The aim is to identify which of 15 crystals that contain arsenic has a band gap of 1.38 eV within 0.05 eV. Candidates are calculated one after another with PBEsol in VASP. Relaxed structures from PBE served as input for the calculations reported here. The mean atomic mass of each candidate is already known and is listed in the following table.

| candidate | structure | mean atomic mass (u) |
|---|---|---|
| TaAg2AsO6 | R-3 | 57 |
| Ga6As3P2N | P31m | 60 |
| Sr4As2O | I4/mmm | 74 |
| Mg4As2O9 | P-3c1 | 26 |
| GaCoCuAs | Pmn2_1 | 67 |
| Al2AsP | Cm | 40 |
| In3Sb2As | I-4m2 | 110 |
| Al5SbAs3P | Imm2 | 51 |
| Ba3Cd2As4 | C2/m | 104 |
| In3AsPN | P3m1 | 77 |
| NbAsP | C2/m | 66 |
| AlGaIn2As4 | Pm | 78 |
| Ga7Sb3As2P2 | P1 | 76 |
| K2NaAlAsP | Ima2 | 39 |
| K2TiAs2 | Ibam | 55 |

For crystals that contain arsenic, it is known from earlier results that a higher mean atomic mass is mostly accompanied by a smaller band gap. This trend is used to select the next candidate.

The search starts with K2TiAs2, which gives 0.30 eV. This result is below the target, so a crystal with a lower mean atomic mass is taken next: Mg4As2O9, whose mean atomic mass is 26 u. It gives 2.99 eV. Drawing a straight line through the last two points, the target should sit near a mean atomic mass of 43 u. Al2AsP is nearest among those left, with 40 u, and comes out at 1.35 eV. This is within the tolerance around the target of 1.38 eV, so this crystal is the one sought. The search is ended after three runs.